We look for the biaxial strain in the (110) plane at which BaFe2AsP (I4mm) has an in-plane stress of 3.0 GPa, within 0.6 GPa, and run SCAN calculations in VASP 6.6.1 to find it. Only -3, -1.5, +1.5 and +3 % are available as settings for the runs.

At +3 %, the first calculation yields 5.1 GPa. So far the result is too high. We know that more stretching needs more tensile stress, so the next run uses +1.5 % and gives 2.8 GPa. This lies within the tolerance, so the search stops here after two runs. Interpolating between the runs, exactly 3.0 GPa lies at about +1.63 %.